## Selecting among crystals that contain tin by longitudinal speed of sound

Among 13 crystals that contain tin, one is to be found whose longitudinal speed of sound equals 6.056 km/s within a tolerance of 0.100 km/s. The candidates are calculated one after another, with PBE in VASP. Earlier calculations give the mean nearest-neighbour distance of the candidates, which is tabulated below.

| candidate | structure | mean nearest-neighbour distance (Å) |
|---|---|---|
| HfSnTe2Se2 | C2 | 2.62 |
| Pt3Sn | Cu3Au type | 2.87 |
| Ba2SnO4 | Pbam | 2.28 |
| KAgSnF6 | F-43m | 2.18 |
| SnO2 | P4_2/mnm | 2.09 |
| Si7Sn | I-42m | 2.40 |
| Zn4SiSnO8 | F-43m | 1.90 |
| Mg3SnPb2Se6 | C2/m | 2.86 |
| ZnSnPF | P4/mmm | 2.38 |
| SnS2 | Fd-3m | 2.60 |
| MgTiGeSnO6 | R3 | 2.00 |
| CoRu2Sn | Heusler | 2.68 |
| CaCdSn2O6 | R3 | 2.12 |

Earlier results for crystals that contain tin show that those with a larger mean nearest-neighbour distance mostly have a lower longitudinal speed of sound. This is used to guide the choice of the next candidate.

For KAgSnF6, taken first, the longitudinal speed of sound comes out as 3.576 km/s.

The value lies below the target. A candidate with a smaller mean nearest-neighbour distance is therefore needed, and Zn4SiSnO8, with 1.90 Å, is calculated, giving 6.049 km/s.

This result is within the tolerance of the target, so the search among the crystals is complete.